# Selecting one of the crystals that contain aluminium by its formation energy

The search covers 11 crystals that contain aluminium. The goal is a formation energy of -1.0716 eV/atom, within 0.0400 eV/atom. Each candidate is calculated in turn with PET-OMat-S in UPET 0.3.1. Earlier calculations provide the mean nearest-neighbour distance of every candidate. The table shows them.

```
candidate	structure	mean nearest-neighbour distance (Å)
Al5Fe3	P4/mmm	2.4558
YSc8AlGa2N12	C2/m	2.1946
ScHfAl	P4/nmm	2.9456
NbAl6W	P4/mmm	2.7160
ScAl2GaN4	R3m	2.1002
TbYAl8	Imm2	2.7762
TiNbAl2Cu4	Pmm2	2.6606
Al3In3SbAs2P3	Pm	2.5019
Al5NiPt	R3m	2.6191
Sc3Al3GaBN8	Pm	1.8558
AlPd6BBi	P-6	2.4292
```

In crystals that contain aluminium, mean nearest-neighbour distance and formation energy mostly rise together, according to earlier results. So a larger mean nearest-neighbour distance points to a higher formation energy. This guides the choice. The search starts with Al5Fe3, whose formation energy is -0.3591 eV/atom. The value is too high. So the next pick is Sc3Al3GaBN8, whose mean nearest-neighbour distance is smaller, at 1.8558 Å. It gives -1.1823 eV/atom. The result is below the target, so a crystal with a larger mean nearest-neighbour distance comes next. This is ScAl2GaN4, with 2.1002 Å. Its result is -1.0743 eV/atom. This crystal meets the target of -1.0716 eV/atom. The search stops here.